For ZnCdO2 (P3m1), the thickness of a film with (11-20) faces giving an ionisation energy of 7.16 eV, within 0.01 eV, was sought. The runs used PBEsol0 in the unnamed plane-wave code. Before these calculations, all structures had been relaxed with PBEsol. Runs were available for 6.7, 10.1, 13.5 and 16.8 Å, and only for these.

The search began at 13.5 Å, which gave 6.99 eV.
Since the result was too low and a single run gave no direction, a second run followed at 10.1 Å. The result was 7.06 eV.
Since the last step had not gone far enough, the search continued to 6.7 Å. The result was 7.15 eV.
Since this met the target within the tolerance, the search was complete after three runs.